Finding a target elastic constant C33 among crystals that contain nitrogen

The question was which of 10 crystals that contain nitrogen had an elastic constant C33 of 609.17 GPa, within 20.00 GPa. It was answered by PBE calculations in VASP 6.6.1, one candidate after another.

Values of the formation energy were available from earlier calculations for all candidates. They are collected in the table below.

| candidate | formation energy (eV/atom) |
|---|---|
| AlB2N3 (I-4m2) | −0.992 |
| MgZn2N2 (P-3m1) | −0.170 |
| TaVN (P4/nmm) | −0.864 |
| SrHgN (P4_2/mmc) | −0.064 |
| HfSiN2 (P4/mmm) | −0.558 |
| TaVN2 (P-6m2) | −1.113 |
| ScInPN (P3m1) | −0.640 |
| ScV2BrN2 (P-6m2) | −0.914 |
| Al2PN (R3m) | −0.670 |
| NbN (I4_1md) | −1.147 |

In earlier results for crystals that contain nitrogen, those with a higher formation energy mostly had a lower elastic constant C33, and this trend guided the search.

The search began with TaVN, whose elastic constant C33 came out as 429.19 GPa. Being too low, this pointed to a crystal with a lower formation energy. The choice was NbN, with −1.147 eV/atom, and it gave 610.20 GPa. This crystal satisfied the target within the tolerance, and no further candidates were checked.